Here we search 9 films with (11-20) faces that contain tellurium for one whose minimum direct gap comes to 1.20 eV within 0.06 eV. Calculations with PBEsol in VASP are run for one candidate at a time. The table below lists the mean nearest-neighbour distance for each candidate, taken from earlier calculations.

| candidate | crystal structure | film | mean nearest-neighbour distance (Å) |
|---|---|---|---|
| ZnCdHgTe3(11-20) | P3m1 | 9.0 Å | 2.684 |
| Zn2TeSe(11-20) | P3m1 | 4.1 Å | 2.419 |
| HgPbTeS(11-20) | R3m | 4.8 Å | 2.645 |
| Pb2TeS(11-20) | R-3m | 8.7 Å | 2.812 |
| Pb5Te4Se(11-20) | R-3m | 9.0 Å | 2.988 |
| MgCdTe2(11-20) | R3m | 11.4 Å | 2.761 |
| Mg3TeSeS(11-20) | P3m1 | 6.4 Å | 2.496 |
| Mg3HgTe3S(11-20) | P3m1 | 6.7 Å | 2.617 |
| Ge4SnTe4S(11-20) | R3m | 4.2 Å | 2.667 |

Among films with (11-20) faces that contain tellurium, earlier results show that the minimum direct gap is mostly smaller when the mean nearest-neighbour distance is larger. This guided which candidate we tried. The calculation for HgPbTeS(11-20), the first candidate, gives 1.82 eV. We need to bring the value down, so the next crystal should have a larger mean nearest-neighbour distance. We pick Pb2TeS(11-20) (2.812 Å) and get 1.15 eV. The crystal Pb2TeS(11-20) meets the target with 1.15 eV, after two runs.